# Screening crystals of space group I4/mmm that contain carbon for a target formation energy

This memo reports a search among 10 crystals of space group I4/mmm that contain carbon for one with a formation energy of -0.553 eV/atom, to within 0.030 eV/atom. Candidates are calculated one after another with PET-OMAD-S using UPET.

Known values of the volume per atom, from earlier calculations, are as follows.

| candidate | volume per atom (Å³) |
|---|---|
| HfTa2C3 | 11.3 |
| Zr2TaC3 | 12.0 |
| Ti2Nb2CN3 | 10.1 |
| Ta4VC5 | 10.6 |
| Sc2PC2 | 12.3 |
| TaNb3C2N2 | 10.7 |
| Ti3CN2 | 9.5 |
| Ta2Nb2CN3 | 10.6 |
| Hf6TaWC8 | 11.7 |
| Sc2GaC2 | 13.4 |

Within crystals of space group I4/mmm that contain carbon, the volume per atom and the formation energy have tended to rise together: those with a larger volume per atom mostly have a higher formation energy. This informs the choice.

1. Run 1: Hf6TaWC8, with -0.848 eV/atom.
2. Since the result falls short, Sc2PC2 is chosen for its larger volume per atom of 12.3 Å³. Result: -0.542 eV/atom.

At -0.542 eV/atom, Sc2PC2 satisfies the target in two runs.